Our target is a volume per atom of 10.349 Å³ for TaWN2 (P-6m2), within 0.010 Å³. We vary the biaxial strain in the (10-10) plane and calculate each setting with PET-MAD-S 1.6 in UPET. We restrict the search to -2.25, -1.5, -0.75 and 0 %, since these are the only settings at which a run is possible.

At 0 %, our first run yields 10.450 Å³. The value so far is too high. Since stretching a crystal usually gives it more volume, we move to −1.5 %, which gives 10.253 Å³. If we draw a straight line through the last two results, it hits the target near −0.77 %. At −0.75 %, the nearest setting, we obtain 10.349 Å³. This is within the tolerance, so the search stops here.